### Pressure needed for a chosen mean nearest-neighbour distance in Y2GaIn2As (Amm2)

The mean nearest-neighbour distance of Y2GaIn2As (Amm2) should come to 2.949 Å, within 0.001 Å. I search over the pressure, with PBE in GPAW. The available settings are 0, 0.5, 1 and 1.5 GPa, and nothing in between.

I start at 0 GPa. It gives 2.968 Å. I need to correct a value that is too high. Given that pressure usually brings the atoms closer together, the setting to try is 0.5 GPa. It yields 2.961 Å. The last two points, joined by a straight line, put the target near 1.36 GPa. Closest available: 1.5 GPa. It gives 2.949 Å. That meets the target of 2.949 Å, and I end the search.